Among 10 crystals that contain lanthanum, we look for a mean nearest-neighbour distance of 2.123 Å within 0.040 Å, computing each candidate with r2SCAN in the unnamed code.

The candidates and their known mean atomic mass are:

| candidate | mean atomic mass (u) |
|---|---|
| SrLaPd4Ge4 (Pmmn) | 94.27 |
| LaTaO4 (Cmc2_1) | 63.98 |
| LaTaO4 (I-4m2) | 63.98 |
| LaMg2Ge2 (P-3m1) | 66.56 |
| LaNiBN (P4/nmm) | 55.60 |
| La3Lu (Imm2) | 147.93 |
| LaAgO2 (P6_3/mmc) | 69.69 |
| LaAuSn (P6_3mc) | 151.53 |
| LaCdIr (P-62m) | 147.85 |
| LaIn2BiO6 (R32) | 67.35 |

For crystals that contain lanthanum, earlier results link a higher mean atomic mass with a larger mean nearest-neighbour distance in most cases. The next choice relies on this. We start with LaTaO4 (I-4m2). The calculation gives 2.037 Å. To raise the result, we pick LaAgO2, whose mean atomic mass is higher at 69.69 u. The calculation gives 2.138 Å. This crystal is the one the search looks for, and the search ends after two runs.